### Finding the pressure that gives CoRuSi4 (R-3m) the wanted lattice parameter a

We look for the pressure that gives CoRuSi4 (R-3m) a lattice parameter a of 3.73 Å, within 0.01 Å. Each run is a PBEsol calculation in Quantum ESPRESSO. Pick the setting from this list: 0, 4, 8 and 16 GPa. Other values cannot be run.

First we calculate at 0 GPa. This gives 3.78 Å. So far the result is too high. We use a known fact here: pressure usually shortens the lattice parameters. This points to 8 GPa, which gives 3.73 Å. The result is within the tolerance. The search is done.